# Setting share of Sn replaced by Ga so that GeSn4C3 (P-43m) has the wanted lattice parameter a

Which share of Sn replaced by Ga gives GeSn4C3 (P-43m) a lattice parameter a of 5.22 Å, within 0.01 Å? Each run is a revPBE+D3(BJ) calculation in VASP. Calculations can be done at 0, 6.25, 12.5 and 25 % only.

First run at 0 %: 5.33 Å.

First run at an extreme setting: the value is too high. All remaining settings lie on one side of it. Next is 6.25 %, with a result of 5.30 Å.

A straight line through the last two runs reaches the target at about 22.9 %. Nearest available setting: 25 %, giving 5.22 Å.

This is within the tolerance, so the search ends.